I looked for one of 15 silicon vacancies in crystals that contain oxygen with a defect formation energy of 11.745 eV within 0.100 eV, calculating the candidates one by one with MACE-MPA-0+D3(BJ) in MACE 0.3.16.

Earlier calculations already give us the maximum shift of a host atom for every candidate, listed here:

```
candidate,crystal structure,defect,max. shift of a host atom (Å)
HfSiO4,Cmmm,"Si vacancy, cell of 23 atoms",0.4
Si2N2O,Cmc2_1,"Si vacancy, cell of 29 atoms",0.3
YTaSi2O8,I-4m2,"Si vacancy (site 1 of 2), cell of 35 atoms",0.6
MgZnSiO4,Imma,"Si vacancy, cell of 27 atoms",0.4
LaScSi2O7,C2,"Si vacancy, cell of 32 atoms",1.1
ZnSiO3,R32,"Si vacancy, cell of 39 atoms",0.3
SiO2,I-42d,"Si vacancy, cell of 23 atoms",0.4
Si5P6O25,R-3,"Si vacancy (site 3 of 3), cell of 35 atoms",0.3
In2Si2O7,C2/m,"Si vacancy, cell of 32 atoms",0.3
ZrHfSi2O8,Pm,"Si vacancy (site 2 of 2), cell of 23 atoms",0.7
SiGeO4,P-42_1m,"Si vacancy, cell of 23 atoms",0.1
HfSi2SnO8,I-4m2,"Si vacancy (site 2 of 2), cell of 35 atoms",0.0
SnSiO4,Cmmm,"Si vacancy, +0.8% biaxial strain in the (001) plane, cell of 23 atoms",0.3
Th2SiGeO8,I-4m2,"Si vacancy, cell of 47 atoms",0.2
Si3GeO8,Pmmm,"Si vacancy (site 2 of 3), cell of 35 atoms",0.1
```

For silicon vacancies in crystals that contain oxygen, previous results suggest that where the maximum shift of a host atom is larger, the defect formation energy is mostly lower. I let that guide the search.

The first candidate was the Si vacancy in SnSiO4, with a defect formation energy of 13.439 eV. With the result too high, I turned to the Si vacancy in HfSiO4, which has a larger maximum shift of a host atom (0.4 Å), and obtained 12.593 eV. That is too high, so the next candidate had a larger maximum shift of a host atom: the Si vacancy in YTaSi2O8, at 0.6 Å. It gave 11.689 eV. So this is the crystal in question, and the search ended after three runs.